Finding the pressure that gives BaCaIN (Pmm2) a chosen lattice parameter a

Goal: find the pressure at which the lattice parameter a of BaCaIN (Pmm2) equals 3.79 Å to within 0.01 Å. Method: PBEsol calculations in VASP 6.6.1. The available settings are 0, 1, 2 and 4 GPa. Values between them cannot be run.

We start at 0 GPa. The result is 3.96 Å. At this point the result is too high. It is known that pressure usually shortens the lattice parameters. Applying this, the next setting is 1 GPa, and the run gives 3.91 Å. The linear estimate from the last two runs is about 3.4 GPa. At 4 GPa, the nearest available setting, the result is 3.79 Å. This is within the tolerance, so the search ends.